Among 13 films with (010) faces, one with an ionisation energy of 6.300 eV, within 0.100 eV, was to be found. Candidates were calculated one at a time with PBEsol in Quantum ESPRESSO. Earlier calculations have already provided the band gap of every candidate. These values are listed here:

| candidate | crystal structure | film | band gap (eV) |
|---|---|---|---|
| HfGeO4(010) | P2_1/m | 5.8 Å | 4.400 |
| Si2Ge3Sn(010) | Imm2 | 12.1 Å, H-capped | 0.529 |
| Li4TaAlO6(010) | Amm2 | 10.3 Å | 3.262 |
| KLaC2O6(010) | Cm | 7.8 Å | 4.234 |
| Y2AlGaN4(010) | Cm | 3.5 Å | 1.776 |
| ScInN2(010) | Pna2_1 | 3.5 Å | 1.773 |
| Mg2Zn2Te3S(010) | Cm | 6.4 Å | 1.928 |
| Sc2GeTe2Se2(010) | Imm2 | 8.5 Å | 0.529 |
| Al2SiGeO7(010) | Cm | 11.8 Å | 2.919 |
| TiO2(010) | Pbcn | 5.5 Å | 2.787 |
| SiGeO4(010) | P2_1/c | 6.5 Å | 3.070 |
| Mg4ZnO5(010) | Immm | 8.4 Å | 2.814 |
| ZrHfO4(010) | Pmmn | 7.1 Å | 3.513 |

The candidates were chosen with the help of earlier results for films with (010) faces, in which a larger band gap mostly goes together with a higher ionisation energy.

First, ScInN2(010) was calculated, with a result of 4.544 eV.

Too low, so the search moved to a larger band gap, choosing Li4TaAlO6(010) at 3.262 eV. It gave 5.122 eV.

To bring the result up, KLaC2O6(010) was taken next, as its band gap of 4.234 eV is larger. It gave 6.353 eV.

A value of 6.353 eV was obtained for KLaC2O6(010), which meets the target of 6.300 eV. Three runs were needed in all.